We want to find the biaxial strain in the (001) plane that brings the volume per atom of TiN (rock salt) to 9.60 Å³, give or take 0.02 Å³, using SevenNet-l3i5 in SevenNet. Runs can be done at 0, +1.2, +2.4 and +3.6 %, but not at any setting in between or beyond.

The search begins at +3.6 %, with a result of 10.08 Å³. So far the value is too high. Since stretching a crystal usually gives it more volume, the next setting to try is +1.2 %, which gives 9.75 Å³.

A straight line through the last two runs reaches the target at about +0.1 %. The nearest available setting is 0 %, which gives 9.60 Å³. That meets the target of 9.60 Å³. The search is complete after three runs.

Here is the full list of runs, kept in the order in which we made them.

<table>
<tr><th>strain (%)</th><th>volume per atom (Å³)</th></tr>
<tr><td>3.6</td><td>10.08</td></tr>
<tr><td>1.2</td><td>9.75</td></tr>
<tr><td>0</td><td>9.60</td></tr>
</table>